We want the biaxial strain in the (0001) plane at which Ca4PdO6 (R-3c) has a volume per atom of 12.341 Å³, give or take 0.030 Å³, and find it with LAK in VASP. We can run calculations at -3.6, -2.4, -1.2 and 0 % and at no other settings.

We start at -1.2 %, which gives 12.774 Å³. As stretching a crystal usually gives it more volume, and the result so far is too high, -3.6 % is tried next. It yields 12.354 Å³. That is within the tolerance, and the search is complete.